Our task is to find, among 13 crystals of three elements, a crystal whose maximum zone-centre phonon frequency without LO shift equals 419.47 cm⁻¹ within 20.00 cm⁻¹. Calculations with MACE-MPA-0 in MACE 0.3.16 are carried out for one candidate at a time.

The table below lists the bulk modulus of the candidates, as obtained in earlier calculations.

<table>
<tr><th>candidate</th><th>bulk modulus (GPa)</th></tr>
<tr><td>Ga4BiSb3 (Pmm2)</td><td>47.88</td></tr>
<tr><td>In2AuSb3 (P-3m1)</td><td>43.21</td></tr>
<tr><td>ZrZn2Ga (P4/mmm)</td><td>117.25</td></tr>
<tr><td>Ni3HgC (Pm-3m)</td><td>177.57</td></tr>
<tr><td>PdIrSi2 (Pmn2_1)</td><td>176.94</td></tr>
<tr><td>InMo4S8 (F-43m)</td><td>95.22</td></tr>
<tr><td>CdAl2O4 (R3m)</td><td>140.57</td></tr>
<tr><td>WMoO6 (P4/mmm)</td><td>200.45</td></tr>
<tr><td>AlCoAg (I4mm)</td><td>118.74</td></tr>
<tr><td>ZrHf3N4 (Pm-3m)</td><td>275.39</td></tr>
<tr><td>Pt4Se3S5 (Cm)</td><td>55.80</td></tr>
<tr><td>Hf2SeN (Pmm2)</td><td>159.90</td></tr>
<tr><td>In2Cu2O5 (P6_3/mmc)</td><td>125.03</td></tr>
</table>

Among crystals of three elements, a higher bulk modulus has mostly gone together with a higher maximum zone-centre phonon frequency without LO shift in earlier results. We use this tendency to choose among the candidates. Starting with In2AuSb3, we obtain 119.40 cm⁻¹. The result falls short of the target. We therefore turn to CdAl2O4, whose bulk modulus is higher at 140.57 GPa, and obtain 681.17 cm⁻¹. Assuming a straight-line relation between the last two results, we arrive at a bulk modulus of about 95.21 GPa. Taking InMo4S8, at 95.22 GPa the nearest remaining, we find 413.18 cm⁻¹. The result matches the target of 419.47 cm⁻¹ within the tolerance, so this is the crystal we were looking for.